Our aim is a volume per atom of 10.364 Å³ for Mg2GeO4 (spinel), within 0.010 Å³, by choosing the share of Mg replaced by Zn. We find the right setting through vdW-DF-C09 calculations done with SIESTA. Keep in mind that runs are possible at 0, 25, 50, 75 and 100 % and at no other settings.

The first run, at 75 %, gives 10.441 Å³. The value is above the target. With only one run we cannot yet tell the direction, so we try 50 % next, which gives 10.389 Å³. We moved in the right direction but did not go far enough. The next run is at 0 %, further on, and gives 10.278 Å³. The target lies between the results at 0 % and 50 %, so we try 25 %, which lies between them. It gives 10.336 Å³. At this point the search stops. The results for 25 % and 50 %, two adjacent settings, enclose the target of 10.364 Å³, but neither is within the tolerance, and no setting lies between them. Of the two, 50 % comes closest with 10.389 Å³. Interpolating linearly, one would expect the target near 38 %.